The search covers 9 crystals of space group I-4. Target: a volume per atom of 18.47 Å³, within 0.90 Å³. Each candidate is calculated in turn, with r2SCAN in VASP.

Below, each candidate appears with its known mean atomic mass.

```
candidate    mean atomic mass (u)
ZnHg4Te4Se                  145.7
GeSnSe4                      84.5
CdAg2SiTe4                  108.3
Zn2AlPN4                     30.6
AlGaInBiSb4                 113.4
BeAg2PbSe4                   93.5
AlCdAgHgTe4                 119.8
BAsO4                        25.0
MgZn4S5                      44.6
```

Earlier results cover crystals of space group I-4. In these, the volume per atom is mostly larger where the mean atomic mass is higher. The search uses this as a guide.

BeAg2PbSe4 is calculated first. It gives 25.27 Å³. The value lies above the target. A candidate with a lower mean atomic mass is needed. MgZn4S5, at 44.6 u, gives 20.16 Å³. The linear estimate calls for a mean atomic mass near 28.4 u. The closest remaining candidate is Zn2AlPN4, with 30.6 u. The result is 10.36 Å³. The search ends without a match. Based on the results so far and the rule that guided the search, the wanted crystal should have a mean atomic mass between 30.6 u and 44.6 u. No untried candidate falls in that range. The closest result was that of MgZn4S5, at 20.16 Å³.